## Finding the pressure at which In2Ag (R3m) reaches a target change in volume per atom

I ask at which pressure the change in volume per atom of In2Ag (R3m) reaches −2.171 %, within 0.100 %, and answer this with PBE calculations in VASP 6.6.1. The settings available to me were 0.5, 1, 1.5 and 2 GPa, and I have no results in between.

The initial run at 0.5 GPa gives a value of −1.150 %. My first result, obtained at one limit of the settings, exceeded the target. With only one direction left to explore, I ran 1 GPa next and obtained −2.234 %.

This matches the target of −2.171 % within the tolerance, so I stopped the search after two runs. Between the runs, interpolation gives about 0.971 GPa as the setting for exactly −2.171 %.